Calculations with PBE, run in GPAW, are used to locate the biaxial strain in the (001) plane at which the mean nearest-neighbour distance of TiPtSn (half-Heusler) comes to 2.685 Å, with a tolerance of 0.002 Å. Calculations are available at -3, -1.5, 0, +1.5 and +3 % and at no other settings.

The first run, at 0 %, gives 2.695 Å.

With the current result too high, the next step follows from the fact that stretching a crystal usually moves its atoms apart. That step is -1.5 %, and its value is 2.684 Å.

The target of 2.685 Å is thereby met within the tolerance, after two runs in all.

By interpolation between the runs, a value of exactly 2.685 Å lies at about -1.36 %.